A mean nearest-neighbour distance of 2.139 Å, within 0.001 Å, was sought for SiS2 (Ibam) by varying the pressure. All runs were performed with PBE+D3(BJ) in VASP 6.6.1. The settings available for the runs are limited to 0, 2, 4 and 8 GPa.

The calculation at 8 GPa, the first of the series, gave 2.113 Å.

Because pressure usually brings the atoms closer together, a value that is too low indicates on which side the next setting should lie. Accordingly, 2 GPa was tried, with a result of 2.131 Å.

A linear estimate from the last two runs places the target near -0.7 GPa. The run was made at 0 GPa, the closest setting available, and gave 2.140 Å.

This lies within the tolerance, and the search was ended after three runs.